We want the mean nearest-neighbour distance of BiSbO4 (I4_1/a) at 2.006 Å, within 0.001 Å. Calculations with PBE in VASP tell us which pressure achieves this. We treat the settings as a discrete list: 0, 2.5, 5 and 7.5 GPa. A run at any value outside this list is not possible.

Our first setting is 0 GPa. It gives 2.014 Å. The value so far is too high. Since pressure usually brings the atoms closer together, we move to 5 GPa, which gives 2.004 Å.

We now know the target falls between 0 GPa and 5 GPa. At 2.5 GPa we obtain 2.009 Å. Settings 2.5 GPa and 5 GPa are neighbours, and their results bracket 2.006 Å. Neither result is close enough. We report 5 GPa as the closest, at 2.004 Å, and a linear interpolation puts the target near 4.0 GPa.